This search identifies, among 14 crystals of space group F222, a crystal whose formation energy equals -1.22 eV/atom within 0.06 eV/atom, calculating one candidate at a time (PBE, VASP).

Each candidate's mean atomic mass is available beforehand:

| candidate | mean atomic mass (u) |
|---|---|
| NbNiSi4 | 44 |
| SrCr2Ga2 | 66 |
| VMoSi2Ge2 | 58 |
| Cd2AgAuPb2 | 157 |
| TiNbSi4 | 42 |
| TiPdSi | 61 |
| VAlCu4O6 | 36 |
| SnSiO4 | 35 |
| TiVGe4 | 65 |
| ZrHfSi4 | 64 |
| TaNiSi4 | 59 |
| TiNiSi4 | 36 |
| Al4WMo | 65 |
| ScTaPb4 | 176 |

For crystals of space group F222, earlier results link a higher mean atomic mass mostly to a higher formation energy. This guides the selection.

For Cd2AgAuPb2, the first candidate, the formation energy is -0.03 eV/atom.

The value is too high. TiVGe4, with a lower mean atomic mass (65 u), gives -0.28 eV/atom.

This is too high, so a crystal with a lower mean atomic mass follows: SnSiO4 (35 u), giving -2.02 eV/atom.

The linear estimate is a mean atomic mass of about 49 u. NbNiSi4, whose mean atomic mass is 44 u, comes nearest and gives -0.12 eV/atom.

Too high. A lower mean atomic mass is needed, so VAlCu4O6 (mean atomic mass 36 u) is calculated, giving -1.24 eV/atom.

The search stops here: this is the crystal sought.